# Finding the strain along [110] under uniaxial stress at which CuBSe2 (I-42d) reaches a target minimum direct gap

To find the strain along [110] under uniaxial stress at which the minimum direct gap of CuBSe2 (I-42d) is 1.542 eV, within 0.010 eV, I ran a series of calculations with PBEsol in GPAW. For the structures, I took the ones previously relaxed with r2SCAN. The settings open to us are -3, -1.5, 0, +1.5 and +3 %, and no other values can be run.

The first run, at 0 %, gave 1.585 eV.
It was too high, and without a second point I had no idea which way to go, so I ran +3 % as well, giving 1.437 eV.
On a straight line through the previous two points the target falls at about +0.9 %. Taking the nearest setting, +1.5 %, gave 1.516 eV.
The search ended without a match. The target of 1.542 eV lies between the results for the neighbouring settings 0 % and +1.5 %, but neither comes within the tolerance. +1.5 % is the closer one, giving 1.516 eV. Interpolating linearly between the two, the target would be reached at about +0.9 %.

Here are all the runs I just described, in the order I made them:

```
strain (%)  minimum direct gap (eV)
0                             1.585
3                             1.437
1.5                           1.516
```